Target: a minimum direct gap of 0.28 eV, within 0.07 eV, from a pool of 10 crystals that contain sulfur. Each run covers one candidate, using optB86b-vdW in VASP. Structural relaxation was done separately, with r2SCAN.

Below, every candidate appears with its known mean atomic mass.

<table>
<tr><th>candidate</th><th>structure</th><th>mean atomic mass (u)</th></tr>
<tr><td>Pb2SeS</td><td>P4/nmm</td><td>131.4</td></tr>
<tr><td>Mg5Te4S</td><td>I-4m2</td><td>66.4</td></tr>
<tr><td>K4HfCS6</td><td>Imm2</td><td>44.9</td></tr>
<tr><td>Sn3TeSeS</td><td>P3m1</td><td>99.1</td></tr>
<tr><td>ZnAlGaS4</td><td>I-4</td><td>41.5</td></tr>
<tr><td>Cd3SeS2</td><td>Imm2</td><td>80.1</td></tr>
<tr><td>ZnS</td><td>wurtzite</td><td>48.7</td></tr>
<tr><td>ZnHgS2</td><td>R3m</td><td>82.5</td></tr>
<tr><td>Ga2TeS2</td><td>I4_1md</td><td>66.2</td></tr>
<tr><td>LiNbS3</td><td>R3c</td><td>39.2</td></tr>
</table>

The choice is guided by earlier results for crystals that contain sulfur: where the mean atomic mass is higher, the minimum direct gap is mostly smaller.

For K4HfCS6, the first candidate, the result is 2.13 eV. Above target, so we choose a higher mean atomic mass. ZnHgS2 (82.5 u) gives 0.33 eV. This crystal is the one sought, so the search ends after two runs.